A search over biaxial strain in the (0001) plane for a chosen in-plane stress of SiC (wurtzite)

For SiC (wurtzite), the question was at which biaxial strain in the (0001) plane its in-plane stress would equal 6.070 GPa, to within 1.000 GPa. Runs with r2SCAN in GPAW 26.7.0 were made to answer it. The calculations were restricted to the settings -2, -1, +1 and +2 %, and no other values were accessible.

Starting at +2 %, the first result was 11.541 GPa.

At this stage the result was too high. It is known that more stretching needs more tensile stress, so the search moved to -1 %. There the value was -6.558 GPa.

A linear estimate from the last two runs put the target at about +1.1 %, so the next run was made at the nearest available setting, +1 %. It gave 6.026 GPa.

The result lay within the tolerance of the target, so the search for 6.070 GPa was complete after three runs.